**The share of Ga replaced by In required for a chosen mean nearest-neighbour distance in GaSe (single layer)**

We wish to determine the share of Ga replaced by In for which GaSe (single layer) has a mean nearest-neighbour distance of 2.59 Å, allowing a tolerance of 0.01 Å. Each trial is a calculation with PBEsol, carried out in GPAW. Only the settings 0, 33.3, 66.7, 83.3 and 100 % may be used for runs. Intermediate values are not accessible.

The first run, at 100 %, gives 2.64 Å.

The first run was made at the extreme setting, and the value obtained is too high. Only settings on one side remain, so 83.3 % is taken next. It gives 2.59 Å. This lies within the tolerance of the target, and the search ends here after two runs.